Search for a given formation energy among crystals that contain gallium

Among 9 crystals that contain gallium, one is sought whose formation energy equals -0.1951 eV/atom, to within 0.0200 eV/atom. Candidates are calculated one after another with PBE, using VASP 6.6.1.

The volumes per atom of the candidates are known from previous calculations and are given below.

```
candidate	structure	volume per atom (Å³)
Al2Ga2PN3	Fmm2	13.21
Ga6Sb3AsP2	P31m	25.77
Li3Al2GaO6	P31m	10.58
Al2Ga3InN6	P3m1	12.06
GaIn3Se2S4	P1	23.12
Ca2GaNiGe2	Pnnm	20.97
Ga4Sb3As	P-43m	28.40
GaIn3Bi2As2	R3m	33.12
ScAl2GaIn2N6	Cm	13.12
```

Earlier results for crystals that contain gallium show that those with a larger volume per atom mostly have a higher formation energy, and this tendency guides the choice of candidates. For GaIn3Se2S4, the first candidate, the formation energy is found to be -0.4715 eV/atom. The value lies below the target. The next candidate is therefore Ga6Sb3AsP2, with a larger volume per atom of 25.77 Å³, and its calculation yields -0.2028 eV/atom. Accordingly, this is the crystal sought, and no further candidates need to be examined.